### Matching a desired volume per atom within a set of crystals of space group R-3m

Which of 9 crystals of space group R-3m has a volume per atom of 15.586 Å³, within 1.000 Å³? We answer this by calculating candidates one by one with PBEsol in SIESTA 5.4.2. The following table gives the known mean atomic mass for every candidate.

| candidate | mean atomic mass (u) |
|---|---|
| Ta4WC5 | 97 |
| NaFeO2 | 28 |
| Hf2NiRuSi2 | 95 |
| FeCo3 | 58 |
| RbLuTe2 | 129 |
| Ba2PI | 108 |
| Zr2NiRuSi2 | 66 |
| Ti2NiRuSi2 | 52 |
| LuAgO2 | 79 |

Since earlier results for crystals of space group R-3m show that a higher mean atomic mass mostly goes with a larger volume per atom, this trend serves as a guide in the search.

1. The search opens with NaFeO2, whose volume per atom is 10.610 Å³.
2. This is too low, so we turn to a crystal with a higher mean atomic mass: Ti2NiRuSi2, with 52 u. It gives 15.176 Å³.

That settles the search: this crystal is the one that was looked for.